I searched for the biaxial strain in the (0001) plane at which the strain normal to the plane of MoSeS (P-3m1) is 0.7 %, give or take 0.1 %, using rev-vdW-DF2 in VASP. For the setting itself, the options are limited to -1.6, -0.8, +0.8 and +1.6 %.

I started at −0.8 %, which gave 0.4 %. With the current value too low, and given that a crystal that is stretched in a plane usually gets thinner across it, the sensible next step was −1.6 %. It produced 0.7 %. Since that falls inside the tolerance, no further runs were needed. In total it took two runs.